The aim is to find the biaxial strain in the (100) plane at which SiGe3 (P-4m2) has a mean nearest-neighbour distance of 2.3479 Å, within 0.0020 Å. Method: LDA in CP2K 2026.2. The search is limited to -3, -2, -1 and 0 %, as runs at other settings are not possible.

At 0 % the result is 2.3886 Å.

The current value is too high. It is known that stretching a crystal usually moves its atoms apart. This points to -2 %, and the run there gives 2.3594 Å.

A straight line through the two latest runs points to about -2.8 %. The run at -3 %, closest to it, gives 2.3473 Å.

That result is close enough to 2.3479 Å. The search stops after three runs.